The aim is to find, among 11 crystals of space group Cm, one with a Young's modulus of 37 GPa within 3 GPa. Candidates are calculated one after the other with PET-MAD-S 1.6+D3(BJ) in UPET 0.3.1. The table below lists the mean nearest-neighbour distance of each candidate from earlier calculations.

| candidate | mean nearest-neighbour distance (Å) |
|---|---|
| AlIn7S8 | 2.4726 |
| Cd2Hg2Te3Se | 2.7452 |
| Ga6TeSe3S2 | 2.4268 |
| In4Se3S | 2.5986 |
| MgZnCd4Te6 | 2.7469 |
| In3AsP2 | 2.5583 |
| CaCu2SiSeS3 | 2.2573 |
| Li6La2SeC2S | 2.3505 |
| Al2B3As2P3 | 2.0782 |
| Hf2Se3S | 2.6010 |
| GaInSb2 | 2.6963 |

Among crystals of space group Cm, a larger mean nearest-neighbour distance has mostly gone with a lower Young's modulus in earlier results, and the search uses this as a guide.

1. We start with In4Se3S, which gives 41 GPa.
2. This lies above the target. With its larger mean nearest-neighbour distance of 2.6963 Å, GaInSb2 is calculated next and gives 62 GPa.
3. Against the rule of thumb, the value for GaInSb2 departs from the target. The mean nearest-neighbour distance is therefore only a partial guide, and the search continues. Being above the target, this calls for a larger mean nearest-neighbour distance. MgZnCd4Te6, at 2.7469 Å, gives 37 GPa.

This crystal satisfies the tolerance and is the one looked for, and the search concludes after three runs.